Among 10 crystals of space group Pmma, one with a band gap of 1.8 eV (tolerance 0.1 eV) is wanted. Candidates are calculated singly with HSE06 in VASP 6.6.1. The geometries used here were relaxed with PBEsol in a separate step. The candidates and their known mean atomic masses are listed here.

```
candidate   mean atomic mass (u)
Te                           128
RbAuTe                       137
Pb2TeSe                      155
HfTiO4                        48
ZrTiO4                        34
Na2Mg2SbAs                    49
Sr6GeSnO2                     75
BaSrTi2O6                     42
CsAuTe                       152
TiGeO4                        31
```

Previous results for crystals of space group Pmma show mean atomic mass and band gap moving in opposite directions in most cases, with a higher mean atomic mass usually paired with a smaller band gap. This guides the selection. The search begins with Pb2TeSe, whose band gap is 0.0 eV. The result is below the target. We move to a lower mean atomic mass and try Sr6GeSnO2 (75 u), which gives 0.3 eV. Below the target, so the search turns to a lower mean atomic mass. TiGeO4, at 31 u, yields 3.8 eV. The last two results, on a straight line, reach the target at a mean atomic mass of about 56 u. We take Na2Mg2SbAs (49 u), the nearest remaining, and get 1.7 eV. The search therefore ends here, with this crystal as the one sought.